A crystal with the target band gap among crystals that contain antimony

The question is which of 8 crystals that contain antimony reaches a band gap of 4.5 eV within 0.1 eV. Each candidate gets its own HSE06@PBE calculation in GPAW. I used structures relaxed with PBE as input for these calculations. For each candidate the table gives the known mean atomic mass.

| candidate | structure | mean atomic mass (u) |
|---|---|---|
| BaSrSb4O12 | P2/m | 50.2 |
| TaSbO5 | Amm2 | 54.7 |
| AlGa7SbP7 | Cm | 53.4 |
| TaAg2SbO6 | R-3 | 61.4 |
| K2NaAu3Sb2 | R-3m | 117.0 |
| BaCaYSbO6 | F-43m | 48.4 |
| AlGa2SbP2 | I-4m2 | 58.4 |
| SrSb2O6 | P-31m | 47.5 |

Earlier results for crystals that contain antimony show that those with a higher mean atomic mass mostly have a smaller band gap. I use this to guide the choice.

For TaAg2SbO6, the first candidate, I get 3.4 eV.

To bring the value up I go to a lower mean atomic mass: SrSb2O6 at 47.5 u gives 4.5 eV.

This crystal meets the target within the tolerance, and I stopped after two runs.